# Control of the density of HfTiN2 (Pmmn) by biaxial strain in the (001) plane

At which biaxial strain in the (001) plane does the density of HfTiN2 (Pmmn) reach 10.12 g/cm³, within 0.03 g/cm³? We answer this with PBEsol calculations in VASP. The accessible settings are restricted to -1.5, 0, +1.5 and +3 %.

At +1.5 %, the result is 9.94 g/cm³.

The current value is too low, and stretching a crystal usually lowers its density. The search therefore moves to -1.5 %, with 10.35 g/cm³.

The linear estimate is about +0.2 %. Its nearest available setting, 0 %, returns 10.14 g/cm³.

This meets the target of 10.12 g/cm³ within tolerance, ending the search after three runs.